The aim of this part was to find the biaxial strain in the (001) plane at which the minimum direct gap of Rb2S (antifluorite) reached 2.392 eV, within 0.007 eV. To answer this, calculations were run with PBEsol in GPAW 26.7.0. Calculations could be done only for the settings -1.6, -0.8, 0, +0.8 and +1.6 %, and no values between or beyond these were available.

The search began at 0 %, with a result of 2.438 eV. The value was above the target. Since one run could not show the direction, a second run was made at -0.8 %, which gave 2.468 eV. A straight line through the last two runs reached the target at about +1.23 %. The nearest available setting was +1.6 %, which gave 2.352 eV. A linear estimate based on the last two runs gave about +0.77 %. The run at the nearest available setting, +0.8 %, gave 2.395 eV. This was within the tolerance of the target, so the search ended.